The aim is to find the biaxial strain in the (0001) plane that brings the volume per atom of CaZrPd4Bi2 (R-3m) to 20.793 Å³, with a tolerance of 0.010 Å³. Runs were done with PET-MAD-S 1.6 in UPET. The available settings are limited to 0, +0.5, +1 and +1.5 %.

Starting at 0 %, the result is 20.598 Å³. The value so far is too low. Since stretching a crystal usually gives it more volume, the next run uses +1 %, which gives 20.787 Å³. This falls within the tolerance, so the search is complete after two runs.